A crystal with an ionisation energy of 6.9 eV (tolerance 0.1 eV) is sought among 9 films that contain germanium. Each candidate is calculated in turn, using PBE in GPAW 26.7.0. Values of mean nearest-neighbour distance for the candidates are known from earlier calculations and are given in the following table.

```
candidate          crystal structure    film  mean nearest-neighbour distance (Å)
SiGe2C(11-20)                   P3m1   7.2 Å                                2.073
Si6GeC(11-20)                   P3m1   3.7 Å                                2.129
GeSnTeS(010)                      Cm   8.4 Å                                2.620
CaAl2Ge2(11-20)                P-3m1   8.4 Å                                2.631
AuGe2SbTe5(11-20)               P3m1   4.2 Å                                2.722
GeSnO4(100)                     Cmmm  13.1 Å                                1.929
Ge2SnTeSe2(11-20)               P3m1   4.2 Å                                2.674
Sc2GeTe2Se2(100)                Imm2   8.6 Å                                2.678
Si3GeC2(100)                    Imm2   9.7 Å                                1.963
```

The selection was guided by earlier results for films that contain germanium, according to which those with a larger mean nearest-neighbour distance mostly have a lower ionisation energy. The search begins with GeSnTeS(010), which gives 4.7 eV. To raise the value, Si3GeC2(100) is calculated (mean nearest-neighbour distance 1.963 Å, smaller): 5.2 eV. Since the result is too low, GeSnO4(100) follows, its mean nearest-neighbour distance being smaller at 1.929 Å. It gives 7.9 eV. Closest result so far: 7.9 eV, for GeSnO4(100). By the guiding rule and the computed values, the wanted mean nearest-neighbour distance should fall between 1.929 Å and 1.963 Å. No untried candidate is found there, so the search toward 6.9 eV is closed after three runs.